Here the search runs over 9 crystals of space group P4/mmm, seeking a Young's modulus of 57.2 GPa within 8.0 GPa. We compute one candidate at a time, with PBE in VASP 6.6.1. The volume per atom of each candidate is known from earlier calculations and is listed below.

```
candidate  volume per atom (Å³)
MgZnO2                     9.91
KNaAu2                    26.88
BaZr2PbO6                 14.94
NaCuI2                    28.42
ZrHfGe2                   20.30
Al2CuIr                   13.54
LaGa2BiO6                 11.95
ScHfRu2                   16.80
TiAlCu2                   14.08
```

The choice is guided by what earlier results show for crystals of space group P4/mmm, namely that a larger volume per atom mostly comes with a lower Young's modulus. We start with KNaAu2, whose Young's modulus comes out as 25.3 GPa. To bring the value up, we pick ScHfRu2, whose volume per atom of 16.80 Å³ is smaller. This yields 209.2 GPa. The value exceeds the target, so we turn to a crystal with a larger volume per atom. For ZrHfGe2, at 20.30 Å³, the result is 126.5 GPa. There is no match, then. According to both the search rule and the results in hand, the crystal we want ought to have a volume per atom somewhere between 20.30 Å³ and 26.88 Å³. None of the untried candidates lies between those values. Of everything computed, KNaAu2 came closest, at 25.3 GPa.